Which of 10 crystals of four elements reaches an electronic permittivity of 5.6, within 0.2? We answer this with PBE in VASP 6.6.1, calculating one candidate at a time. From earlier calculations, the band gap of every candidate is known:

<table>
<tr><th>candidate</th><th>structure</th><th>band gap (eV)</th></tr>
<tr><td>CsRbICl</td><td>R3m</td><td>3.80</td></tr>
<tr><td>Ba4SnPbO8</td><td>Cmmm</td><td>1.63</td></tr>
<tr><td>BaTiB2O6</td><td>R-3</td><td>2.45</td></tr>
<tr><td>Li2MgC2O6</td><td>R-3</td><td>4.56</td></tr>
<tr><td>MgSi2SnO7</td><td>C2</td><td>3.30</td></tr>
<tr><td>LaLuCl2O2</td><td>Imma</td><td>4.47</td></tr>
<tr><td>Hf2GeSnO8</td><td>Immm</td><td>1.87</td></tr>
<tr><td>ZnAlGaSe4</td><td>I-4</td><td>1.83</td></tr>
<tr><td>ScAl2InN4</td><td>R-3m</td><td>1.49</td></tr>
<tr><td>LiMg6GaO8</td><td>P4/mmm</td><td>2.43</td></tr>
</table>

This trend holds for crystals of four elements in earlier results: as the band gap gets larger, the electronic permittivity mostly gets lower. It guides which candidate comes next.

For CsRbICl, the first candidate, the calculation yields 2.6. That is too low, so the next candidate has a smaller band gap: Ba4SnPbO8, at 1.63 eV. It gives 4.7. The result falls short of the target. We pick ScAl2InN4, with a smaller band gap of 1.49 eV, and obtain 7.7. The search ends without a match. The results so far and the rule that guides the search indicate that the wanted crystal should have a band gap between 1.49 eV and 1.63 eV, but no untried candidate falls in that range. The closest result is that of Ba4SnPbO8, at 4.7.